Target formation energy within crystals that contain silver

We want a crystal with a formation energy of -0.330 eV/atom, within 0.080 eV/atom, from a list of 12 crystals that contain silver. Method: SevenNet-l3i5, program: SevenNet, one candidate per run. For guidance, the mean atomic mass of each candidate, already known:

| candidate | structure | mean atomic mass (u) |
|---|---|---|
| NaNb2AgO6 | R3 | 41.27 |
| ScAg | CsCl type | 76.41 |
| Ni3Ag2AuSn2 | Pmm2 | 103.28 |
| Ag2Se | antifluorite | 98.24 |
| InAgS2 | Pna2_1 | 71.70 |
| AgPb3 | Fm-3m | 182.37 |
| Cu7AgO4 | C2/m | 51.39 |
| Al2Cu2Ag | R3m | 57.79 |
| AlAgS2 | I-42d | 49.74 |
| Ni2Cu3AgSn2 | Pmm2 | 81.66 |
| TiAgRu2 | Heusler | 89.47 |
| Ca2AgO3 | C2/m | 39.34 |

In earlier results for crystals that contain silver, those with a higher mean atomic mass mostly showed a higher formation energy. So we lean on the mean atomic mass when choosing. Ni2Cu3AgSn2 goes first and gives -0.021 eV/atom. The last result is above the target, so the search moves to a lower mean atomic mass. InAgS2, with 71.70 u, gives -0.438 eV/atom. Going by a linear estimate, the target sits at a mean atomic mass of about 74.28 u. We ran ScAg (76.41 u), the closest left, and got -0.286 eV/atom. That settles it: this is the crystal we were looking for.